Which of the 11 crystals of two elements has a density of 9.86 g/cm³, within 0.30 g/cm³, is found by calculating candidates in turn with PBEsol in the unnamed plane-wave code. The following table lists the mean atomic mass of the candidates, which is known beforehand.

\begin{tabular}{lrr}
\hline
candidate & structure & mean atomic mass (u) \\
\hline
InSb & R-3m & 118.3 \\
Si3Ge & C2/m & 39.2 \\
MoO3 & P6/mmm & 36.0 \\
LiNb & CsCl type & 49.9 \\
Cu7Pd & Fm-3m & 68.9 \\
W3N & P6\_322 & 141.4 \\
AgMo & Pmma & 101.9 \\
Ni3P & P6\_3/mmc & 51.8 \\
TiC & R3m & 29.9 \\
ErHf & WC type & 172.9 \\
Nb2Mo3 & R-3m & 94.7 \\
\hline
\end{tabular}

Within crystals of two elements, earlier results show that candidates with a higher mean atomic mass mostly have a higher density. The next candidate is chosen accordingly.

The search begins with AgMo, which gives 10.71 g/cm³. The last result is too high, so the next candidate has a lower mean atomic mass: Nb2Mo3, with 94.7 u. It gives 9.76 g/cm³. With 9.76 g/cm³, Nb2Mo3 fulfils the condition after two runs.